# Searching crystals of the CdI2 type for a wanted Fermi velocity

Among 9 crystals of the CdI2 type, I searched for one with a Fermi velocity of 3.494 ×10⁵ m/s, to within 0.200 ×10⁵ m/s, calculating candidates one by one with LDA in VASP 6.6.1.

The mean nearest-neighbour distance of each candidate is known from earlier calculations:

```
candidate	mean nearest-neighbour distance (Å)
VS2	2.31
TiTe2	2.72
Ag2Cl	2.69
TiSe2	2.51
Co2Ni	2.40
ZnAl2	2.76
ZrTe2	2.86
HfTe2	2.84
NiIr2	2.55
```

In earlier results for crystals of the CdI2 type, the mean nearest-neighbour distance and the Fermi velocity mostly rise together, with a larger mean nearest-neighbour distance usually meaning a higher Fermi velocity. This guides my choice.

The first run, on HfTe2, gives 5.603 ×10⁵ m/s. To bring the value down I go to a smaller mean nearest-neighbour distance: Ag2Cl at 2.69 Å gives 9.243 ×10⁵ m/s. With Ag2Cl the value went the wrong way, contrary to the rule of thumb. The mean nearest-neighbour distance alone does not decide it, and I go on. To bring the value down I go to a smaller mean nearest-neighbour distance: VS2 at 2.31 Å gives 3.613 ×10⁵ m/s. This crystal meets the target within the tolerance, and I stopped after three runs.